The search is among 13 crystals of three elements. The target is a Fermi velocity of 3.4 ×10⁵ m/s, within 0.2 ×10⁵ m/s. Calculations are made singly, with PBEsol in SIESTA 5.4.2.

For each candidate, volume per atom has already been calculated. The results are given in the table.

```
candidate  structure  volume per atom (Å³)
HfPtSi2         Pmmm                15.240
NiSnSb2          R3m                27.689
ZrAgS2           R3m                18.740
NbVP2           Imm2                14.376
LaMnAg2       P4/mmm                20.423
HfTaC2         P-3m1                12.215
Fe2NiCu           Cm                11.065
VCu2Ge        P4/mmm                12.661
TiCrC            R3m                11.096
Li2CdPb        P-6m2                21.508
LiIn2Ru      Heusler                16.851
TlAuP2           R3m                24.028
TiTaSi2         Cmmm                14.919
```

Among crystals of three elements, a larger volume per atom has mostly been found together with a higher Fermi velocity. The choice of candidates is guided by this.

For TlAuP2, taken first, a Fermi velocity of 5.9 ×10⁵ m/s is found. Too high a value is found. Next comes LiIn2Ru, whose volume per atom is smaller, at 16.851 Å³. The result is 6.4 ×10⁵ m/s. The result for LiIn2Ru moved away from the target. This goes against the rule of thumb. So the volume per atom is not all that counts. The search is continued. Since the value is too high, a candidate with a smaller volume per atom is chosen. Fe2NiCu (11.065 Å³) gives 3.3 ×10⁵ m/s. This crystal meets the requirement. The search is finished after three runs.